We look for the biaxial strain in the (0001) plane that brings the minimum optical phonon frequency of TiZnO3 (R-3) to 137.0 cm⁻¹. A deviation of 0.8 cm⁻¹ is allowed. The method is PBEsol, in the unnamed plane-wave code. Runs are possible only at -1.2, 0, +1.2 and +2.4 %.

The calculation at 0 % comes first. It gives 135.2 cm⁻¹.

Too low, and one run gives no direction. A second run follows at −1.2 %. It gives 139.4 cm⁻¹. The target 137.0 cm⁻¹ lies between the results for −1.2 % and 0 %. Neither result is within the tolerance. The closest is 0 %, with 135.2 cm⁻¹. A straight line between the two results reaches the target at about −0.5 %.